Identification of a crystal with a given volume per atom from among crystals that contain gallium

Among 12 crystals that contain gallium, one is sought whose volume per atom equals 11.1 Å³ within 0.8 Å³. The candidates are calculated one after the other with PBE in VASP 6.6.1. Already known for all candidates is the mean atomic mass, listed in the table below.

```
candidate     structure  mean atomic mass (u)
GaIn5P6            P3m1                  69.1
Al8GaInSb10          Cm                  80.9
GaCd6Bi            R-3m                 119.1
LiGaTe2           I-42d                  83.0
GaIn2Sb2P          P3m1                  95.6
Ga2O3              Ia-3                  37.5
Sc3GaN4            Pmm2                  32.6
ScAl2Ga4InN8      I-4m2                  37.8
La2Ga10Ni        I4/mmm                  79.5
GaAlN2            P-3m1                  31.2
Ga7InAs3P5           Cm                  61.4
NdGaNi             Pnma                  90.9
```

Since earlier results for crystals that contain gallium show that a higher mean atomic mass mostly accompanies a larger volume per atom, this relation serves as a guide in choosing among the candidates.

The search begins with GaCd6Bi. Its volume per atom is calculated to be 24.8 Å³.

The value is too high. Taking GaIn5P6 next, whose mean atomic mass is 69.1 u and thus lower, gives 25.5 Å³.

The rule of thumb fails for GaIn5P6, whose result moved away from the target. The mean atomic mass is thus not decisive on its own, and further candidates are calculated. To lower the result, the search moves to a lower mean atomic mass: GaAlN2, with 31.2 u, gives 10.9 Å³.

This crystal is therefore the one sought, and the search ends.